Among 14 crystals that contain chromium, one was sought with a maximum atomic spin moment of 3.65 μB, within 0.05 μB. The rev-vdW-DF2 calculations, run in VASP, took one candidate at a time. Previous calculations supplied the starting point, namely the volume per atom of each candidate, listed here.

| candidate | volume per atom (Å³) |
|---|---|
| CrS2 (Fd-3m) | 17.249 |
| Cr2I3Cl3 (Amm2) | 29.738 |
| CrFeI3Br3 (R3) | 30.316 |
| Cr2SeBr2O (Pmm2) | 20.619 |
| CrCl3 (P3_212) | 23.550 |
| CrInBr3 (P2_1/c) | 28.237 |
| CrGaS2Br2 (Pmm2) | 22.713 |
| CrAsSe4 (P2/m) | 21.305 |
| CrMoSnSe6 (P3m1) | 21.950 |
| CrPI (P-6m2) | 24.092 |
| MnCrBr3Cl3 (R3) | 24.332 |
| CrNiBr3Cl3 (R3) | 23.235 |
| CrPS3 (C2/m) | 18.497 |
| Cr2SI2O (Pmm2) | 22.948 |

Among crystals that contain chromium, a larger volume per atom had mostly gone together with a larger maximum atomic spin moment in earlier results. The search made use of this.

The search began with CrS2, which gave 2.27 μB. With the result too low, the next pick was CrInBr3, whose volume per atom was larger at 28.237 Å³. It gave 3.64 μB. With that result, the search had found its crystal after two runs.